**Selecting a crystal from crystals that contain molybdenum by its product of resistivity and mean free path**

Among 10 crystals that contain molybdenum, the workflow searches for one with a product of resistivity and mean free path of 9.1 ×10⁻¹⁶ Ω m² within 0.5 ×10⁻¹⁶ Ω m². The product of resistivity and mean free path is obtained from PBEsol calculations in the unnamed code, one candidate at a time. For each candidate, the Fermi velocity is already known from previous calculations and is listed below.

| candidate | mean Fermi velocity (×10⁵ m/s) |
|---|---|
| NbWMo2 (F-43m) | 7.3 |
| MoGeC2 (R3m) | 3.3 |
| TiMoC (R3m) | 2.6 |
| MoSiC2 (R3m) | 3.1 |
| AlNiRuMo (P4mm) | 3.7 |
| Ru2Mo (I4/mmm) | 4.4 |
| NbWMo2 (P4/mmm) | 7.3 |
| CoCuRhMo (I-4m2) | 3.0 |
| Cu2RuMo (P4/mmm) | 3.5 |
| CuPtMo2 (Pmm2) | 3.7 |

Among crystals that contain molybdenum, a higher Fermi velocity has mostly gone with a smaller product of resistivity and mean free path in earlier results. This trend guides the choice of candidates. The first candidate is NbWMo2 (F-43m), with a calculated product of resistivity and mean free path of 7.4 ×10⁻¹⁶ Ω m². Since the value is too low, a candidate with a lower Fermi velocity is chosen next. This is Ru2Mo, whose Fermi velocity is 4.4 ×10⁵ m/s, and its result is 4.3 ×10⁻¹⁶ Ω m². The calculation for Ru2Mo did not follow the rule of thumb and moved away from the target. This means the Fermi velocity does not account for everything, and further candidates are tried. To bring the value up, the next candidate should have a lower Fermi velocity. The choice is TiMoC, at 2.6 ×10⁵ m/s, which gives 13.1 ×10⁻¹⁶ Ω m². The last result exceeds the target, so AlNiRuMo is calculated next, with a higher Fermi velocity of 3.7 ×10⁵ m/s. It gives 8.9 ×10⁻¹⁶ Ω m². That meets the target of 9.1 ×10⁻¹⁶ Ω m² within the tolerance, and the search stops after four runs.